The task is to find the share of S replaced by Te that brings the band gap of CaS (rock salt) to 1.9 eV, within 0.1 eV. Each run is a PBEsol calculation in VASP 6.6.1. Only the settings 0, 25, 50, 75 and 100 % are open to us.

The starting point is 75 %. There the value is 1.5 eV. The value lies below the target. One point does not fix the direction. So we try 50 % next, which gives 1.6 eV.

The last step went the right way but not far enough. So the next run is at 25 %, further on. It gives 1.9 eV. That result is close enough to the target of 1.9 eV. The search stops here.

For reference, the next table gathers all of these runs in the order in which they were done.

```json
[
  {"share replaced (%)": 75, "band gap (eV)": 1.5},
  {"share replaced (%)": 50, "band gap (eV)": 1.6},
  {"share replaced (%)": 25, "band gap (eV)": 1.9}
]
```